YHSe (P-6m2): adjusting biaxial strain in the (0001) plane to reach a wanted band gap

To see at which biaxial strain in the (0001) plane YHSe (P-6m2) attains a band gap of 1.532 eV, within 0.010 eV, we run a sequence of calculations with revPBE in SIESTA. It is worth stating the constraint explicitly: the only settings available for runs are 0, +0.5, +1 and +1.5 %.

The first run, at 0 %, gives 1.672 eV. With the first run at one end of the range and its value too high, there is only one direction left to search. +0.5 % comes next and yields 1.598 eV. The straight line through the two most recent results crosses the target close to +0.95 %. So we run at +1 %, the nearest setting, and get 1.526 eV. The result is close enough to the target of 1.532 eV, and no further runs are needed.